# Search over biaxial strain in the (0001) plane for a prescribed volume per atom of AlBN2 (R3m)

The aim here is to find the biaxial strain in the (0001) plane for which AlBN2 (R3m) has a volume per atom of 8.18 Å³, to within 0.01 Å³. Calculations were carried out with CP2K at the PBE level. Runs are available at -1, -0.5, 0, +0.5 and +1 % and at no other settings.

Starting at 0 %, we obtain 8.33 Å³. The value obtained so far is too high. Since stretching a crystal usually gives it more volume, the next run was made at -0.5 %, which gives 8.26 Å³. A linear estimate based on the last two points places the target near -1.07 %. We therefore ran at -1 %, the closest setting available, and obtained 8.18 Å³. As this falls within the tolerance, the search stops, having taken three runs in total.